For RhIr3 (C2/m), we look for the shear strain between [100] and [010] at which the mean nearest-neighbour distance equals 2.6935 Å to within 0.0010 Å. Each run uses MACE-MPA-0 in MACE 0.3.16. We can run the calculation at 0, +1.12, +2.25 and +3.38 %, but not at any other setting.

We start at +1.12 % and obtain 2.7020 Å.

Too high, but a single run does not tell us the direction. At +2.25 % the result is 2.6938 Å.

With this, the target is met and the search is complete.